**Finding the pressure that gives NbV2Si6 (C222) a wanted lattice parameter c**

At what pressure does NbV2Si6 (C222) have a lattice parameter c of 6.3948 Å, to within 0.0030 Å? I find out with calculations in MACE 0.3.16, using MACE-MPA-0. Only the settings 0, 2, 4 and 6 GPa are open to calculation.

The run at 0 GPa comes first and gives 6.4314 Å. I next try 2 GPa, because the current value is too high and pressure usually shortens the lattice parameters. The run gives 6.4159 Å. From the last two runs, a straight line points to about 4.7 GPa. At 4 GPa, the nearest available setting, the result is 6.4007 Å. The direction was right but the step too short. At 6 GPa, further on, the result is 6.3858 Å. No available setting meets the target. The neighbouring settings 4 GPa and 6 GPa give results on either side of 6.3948 Å, and neither is close enough. I report 4 GPa as the closest, with 6.4007 Å, and estimate by linear interpolation that the target would be reached at about 4.8 GPa.